Which biaxial strain in the (001) plane gives NaCl (rock salt) the wanted volume per atom

Question: at which biaxial strain in the (001) plane does the volume per atom of NaCl (rock salt) reach 21.29 Å³, within 0.05 Å³? Calculations with PBEsol in GPAW answer it. Runs are available only at -1.5, -0.75, 0, +0.75 and +1.5 %.

Starting at 0 % gives 21.82 Å³. So far the value is too high. The search moves to −0.75 % because stretching a crystal usually gives it more volume. Result: 21.56 Å³. A straight line through the two latest runs meets the target at about −1.53 %. At −1.5 %, the nearest setting, the run gives 21.30 Å³. This is within the tolerance. The search ends.